### Searching films with (110) faces that contain ruthenium for a given work function

Out of 14 films with (110) faces that contain ruthenium, which one has a work function of 4.843 eV, within 0.030 eV? We calculate work function one candidate at a time with PBE in GPAW.

Earlier calculations give us the mean nearest-neighbour distance for each candidate, listed here:

| candidate | crystal structure | film | mean nearest-neighbour distance (Å) |
|---|---|---|---|
| ScNbRu2(110) | – | 9 Å, Nb at the surface | 2.65 |
| TaAlNiRu(110) | P4mm | 8.6 Å | 2.54 |
| ScZrRu2(110) | – | 9 Å, Zr at the surface | 2.72 |
| Ir2Ru5(110) | – | 9 Å, Ir at the surface | 2.63 |
| ScRu(110) | – | 9 Å, Sc at the surface | 2.72 |
| FeRu(110) | CsCl type | 10.5 Å | 2.53 |
| HfRu(110) | – | 9 Å, Hf at the surface | 2.74 |
| Al3NiRu(110) | I4mm | 6.5 Å | 2.50 |
| ZrHfRu2(110) | – | 9 Å, Zr at the surface | 2.75 |
| RuOsAs4(110) | P2/m | 8.0 Å | 2.41 |
| Fe3Ru2(110) | – | 10 Å, Ru at the surface | 2.45 |
| NbAlRu2(110) | Heusler | 8.7 Å | 2.60 |
| ZnRuB4(110) | Pmm2 | 4.9 Å | 1.83 |
| Fe3Ni5Ru2(110) | – | 9 Å, Ru at the surface | 2.49 |

For films with (110) faces that contain ruthenium, a larger mean nearest-neighbour distance has mostly gone with a smaller work function in earlier results, so that's a useful guide here. We begin with TaAlNiRu(110) and get a work function of 4.419 eV. Since the result is below the target, we pick RuOsAs4(110) with its smaller mean nearest-neighbour distance of 2.41 Å. That gives 4.879 eV. Fitting a straight line through the last two results, we'd want a mean nearest-neighbour distance of roughly 2.42 Å. Fe3Ru2(110) comes closest among the rest at 2.45 Å. It gives 5.141 eV. So Fe3Ru2(110) took us further from the target, even though mean nearest-neighbour distance said otherwise. Mean nearest-neighbour distance is only a rough guide, and the search continues. Since the result is above the target, we pick FeRu(110) with its larger mean nearest-neighbour distance of 2.53 Å. That gives 4.834 eV. That's within the tolerance of the target, so we have found our crystal.